### GaTe (single layer): setting the mean nearest-neighbour distance with the share of Te replaced by Se

We want to find the share of Te replaced by Se at which GaTe (single layer) has a mean nearest-neighbour distance of 2.55 Å, give or take 0.01 Å. To find it, we run SevenNet-0 calculations in SevenNet 0.13.0. The available settings are limited to 0, 25, 50, 75 and 100 %.

We start at 100 % and get 2.48 Å. The first run already used a setting at one end of the range, and its result came out too low. That leaves only the settings on one side, so the next run uses 75 %, which gives 2.50 Å. We are heading in the right direction, just not far enough yet. At 25 % the result is 2.55 Å. This lies within the tolerance around the target of 2.55 Å, and the search stops after three runs.